### Finding the share of Pt replaced by Ni that gives TiPtGe (half-Heusler) a desired Debye temperature

Calculations with HISS in the unnamed plane-wave code are used to determine the share of Pt replaced by Ni at which TiPtGe (half-Heusler) reaches a Debye temperature of 353.6 K, allowing a deviation of 8.0 K. Calculations are available only at 0, 25, 50, 75 and 100 %, so the answer can be given only in terms of these settings.

The first setting tried is 25 %, which gives 384.3 K.

This value is above the target, and to find out which way to proceed a second run is made at 50 %, which gives 417.8 K.

Drawing a straight line through the two most recent runs places the target at roughly 2 %, so the next run is made at the nearest available setting, 0 %, and gives 355.9 K.

This falls within the tolerance around the target of 353.6 K, so the search closes after three runs.